The question was at which biaxial strain in the (001) plane the volume per atom of IrRuSiGe (P4mm) reached 13.407 Å³, within 0.010 Å³. We answered it with r2SCAN calculations in the unnamed plane-wave code. Runs were possible only at -1, -0.5, 0, +0.5 and +1 %.

A first run at 0 % came out at 13.483 Å³.

The current value was too high. The next step followed from the fact that stretching a crystal usually gives it more volume. We chose −0.5 %. It gave 13.413 Å³. This lay within the tolerance of the target, so we stopped.